Locating the thickness of a film with (001) faces at which BaMoS4 (I4_1/a) attains a given band gap

At which thickness of a film with (001) faces does the band gap of BaMoS4 (I4_1/a) come to 1.14 eV, to within 0.03 eV? This question is addressed through PBEsol calculations carried out in GPAW 26.7.0 with local orbitals. The geometries were not relaxed in the present calculations. They had been relaxed earlier with r2SCAN. Only the settings 4.1, 8.1, 12.2 and 16.2 Å are open to calculation in the present work.

The initial run was made at 4.1 Å and produced 1.67 eV.

The first run used the setting at one end of the range, and its value came out too high. That leaves only the settings on one side, so 12.2 Å is tried next. It gives 1.12 eV. This lies within the tolerance of the target, and the search is concluded after two runs.